**A worked example: biaxial strain in the (001) plane and the strain normal to the plane of SiSe2 (Ibam)**

Our question: at what biaxial strain in the (001) plane does the strain normal to the plane of SiSe2 (Ibam) reach −0.30 %, within 0.04 %? We answer it with MACE-MPA-0+D3(BJ) calculations in MACE. We can only run the calculation at a fixed set of settings. These are -3, -1.5, +1.5 and +3 %.

We start at +1.5 %. The result is −0.19 %.

Physics tells us that a crystal that is stretched in a plane usually gets thinner across it. The value is too high, so we step to +3 %. The result is −0.31 %. This is within the tolerance, and the search ends. In total we made two runs.